The question is at which biaxial strain in the (100) plane the density of CdPd2Pt (C2/m) reaches 13.47 g/cm³, within 0.02 g/cm³. Calculations with PBEsol in CP2K answer it. Runs are available only at the following settings: 0, +0.75, +1.5 and +2.25 %.

At 0 % the result is 13.71 g/cm³. The result up to now is too high. The relevant fact is that stretching a crystal usually lowers its density. This points toward +0.75 %. At +0.75 % the value is 13.59 g/cm³. Drawing a straight line through the last two results gives about +1.50 %. The closest setting available is +1.5 %. It yields 13.48 g/cm³. The result matches the target of 13.47 g/cm³ within the tolerance. The search stops after three runs.